I want to know at which strain along [100] under uniaxial stress the volume per atom of Nb2CN (P4/mmm) reaches 11.17 Å³, within 0.01 Å³. I answer this with r2SCAN calculations in VASP. The available runs cover 0, +1.5, +3 and +4.5 % and nothing in between.

I start at 0 % and get 10.98 Å³. With the value too low, I used what is known from physics: stretching a crystal usually gives it more volume. That pointed me to +3 %, and the run gave 11.13 Å³.

From a straight line through the last two runs I expect the target near +3.8 %, so I go to +4.5 %, the closest available. The result is 11.19 Å³. I found no setting that works. +3 % and +4.5 % are neighbouring settings, and the target of 11.17 Å³ lies between their results, but neither result is within the tolerance. The closer one is +4.5 %, at 11.19 Å³. A straight line between the two results reaches the target at about +4.0 %.